FeS (P4/nmm): tuning the maximum zone-centre phonon frequency without LO shift through the biaxial strain in the (001) plane

The target is a maximum zone-centre phonon frequency without LO shift of 407.15 cm⁻¹ for FeS (P4/nmm), with a tolerance of 0.80 cm⁻¹. The setting to be varied is the biaxial strain in the (001) plane. All runs use PBE+D3(BJ) in GPAW. Only the settings -0.8, 0, +0.8 and +1.6 % can be computed. Values between them are not available.

At 0 %, the starting point, the value is 418.58 cm⁻¹.

This is too high. One run does not show which way to go. A second run is therefore made at +0.8 %. It gives 412.92 cm⁻¹.

On a linear estimate, the target lies at about +1.62 %. The nearest setting we can use is +1.6 %. There the value is 407.38 cm⁻¹.

The target of 407.15 cm⁻¹ is thus met. The search required three runs.